Searching among crystals of space group Cm for a set value of band gap

Among 12 crystals of space group Cm, which one has a band gap of 4.13 eV? The tolerance is 0.10 eV. Candidates are calculated one after another with LDA in GPAW. The atomic positions and cell shapes were taken from a prior PBE relaxation.

Below, the candidates are listed with their known mean atomic mass.

<table>
<tr><th>candidate</th><th>mean atomic mass (u)</th></tr>
<tr><td>ZnGeSn2O4</td><td>54.9</td></tr>
<tr><td>ScSb3Te3Se3</td><td>103.0</td></tr>
<tr><td>Nb3As3IBr2</td><td>87.8</td></tr>
<tr><td>Al4SbAsP2</td><td>45.8</td></tr>
<tr><td>CdPbSeS</td><td>107.7</td></tr>
<tr><td>AlGa2InO6</td><td>37.7</td></tr>
<tr><td>Al3Ga5N8</td><td>33.9</td></tr>
<tr><td>Al3Ga3Bi2Sb3As</td><td>95.7</td></tr>
<tr><td>AlGa5AsN5</td><td>43.4</td></tr>
<tr><td>MgZn2O3</td><td>33.8</td></tr>
<tr><td>AlGaInSb3</td><td>96.1</td></tr>
<tr><td>ScAl3O6</td><td>22.2</td></tr>
</table>

Among crystals of space group Cm, a higher mean atomic mass mostly goes with a smaller band gap. The search uses this rule to choose the next candidate. Candidate one is Al3Ga3Bi2Sb3As. Its calculated band gap is 0.00 eV. The result falls short of the target. So we choose ScAl3O6, whose mean atomic mass is lower at 22.2 u. Its result is 4.19 eV. ScAl3O6 gives 4.19 eV, which meets the target. Two runs were made in all.